The question is which of 12 crystals that contain scandium has a transverse speed of sound of 1.723 km/s, within 0.100 km/s. The transverse speed of sound is calculated with PET-OMAD-S in UPET 0.3.1, one candidate after the other.

The table lists the mean atomic mass of each candidate. These values are already known.

```
candidate     structure  mean atomic mass (u)
Sc2ZrB6            R-3m                 27.33
Sc2BiSbS4            C2                 68.61
ScTaO4             P2/c                 48.32
Sc3In2N5           Immm                 43.45
YSc2AlN4         I4/mmm                 32.73
Sc3GaO            Pm-3m                 44.12
YSc3S4            Pm-3m                 44.00
La3Lu4ScS12          Pm                 77.31
ScAl2N3           I-4m2                 23.49
Y9Sc2InN12         C2/m                 48.87
ScInCu2W4O16         C2                 53.26
Sc4Bi3Sb          Pm-3m                116.07
```

In earlier results for crystals that contain scandium, the mean atomic mass and the transverse speed of sound mostly move in opposite directions. A higher mean atomic mass points to a lower transverse speed of sound. This guides the search.

First we calculate Sc3GaO. The transverse speed of sound is 3.714 km/s. Too high. We pick a candidate with a higher mean atomic mass, La3Lu4ScS12 (77.31 u). The result is 1.755 km/s. This crystal meets the target of 1.723 km/s. The search ends here.